Search over biaxial strain in its plane for a target minimum direct gap of Ga2SeS (single layer)

At which biaxial strain in its plane does the minimum direct gap of Ga2SeS (single layer) reach 1.89 eV, within 0.08 eV? Calculations with r2SCAN in VASP 6.6.1 are used to find it. Before these calculations, all structures were relaxed with PBE. Runs are possible at 0, +1, +2 and +4 % only.

Starting at +1 % gives 2.35 eV. Since one run cannot show the direction, and the value is above the target, the next run is at 0 %. It yields 2.56 eV. The last two results, joined by a straight line, reach the target at about +3.2 %. At +4 %, the nearest available setting, the result is 1.75 eV. Since the results at +1 % and +4 % bracket the target, a run at +2 %, between them, comes next. It yields 2.13 eV. Result: no setting within tolerance. Best available is +4 % at 1.75 eV. The target of 1.89 eV falls between +2 % and +4 %, and a linear fit between them gives about +3.3 %.